The question is at which strain along [001] under uniaxial stress the mean nearest-neighbour distance of La2Sn2O7 (Fd-3m) reaches 2.1429 Å, within 0.0004 Å. We answer it with r2SCAN calculations in VASP. Only -3, -2, -1 and 0 % are possible settings for a run here.

The first calculation is at −1 %, and it gives 2.1457 Å. The value so far is too high. Since stretching a crystal usually moves its atoms apart, the next setting to try is −2 %, and it gives 2.1428 Å. This is close enough to 2.1429 Å, within the tolerance. The search ends after two runs.